The aim here is to find the share of Sr replaced by Ca at which Sr3V2O7 (I4/mmm) has a volume per atom of 11.319 Å³, give or take 0.050 Å³, using calculations with r2SCAN in the unnamed code. The calculations can only be run at a fixed set of settings, however: 0, 33.3, 50, 83.3 and 100 %.

The first run, at 0 %, gives 12.267 Å³. The search began at an extreme setting, and the result came out too high. That leaves settings on one side only. Trying 50 % next gives 11.809 Å³. We are heading the right way but have not gone far enough, so 83.3 % comes next. It gives 11.504 Å³. The last step went the right way but not far enough, so the next run is at 100 %, further on. It gives 11.326 Å³. This falls within the tolerance of the target, and the search ends after four runs.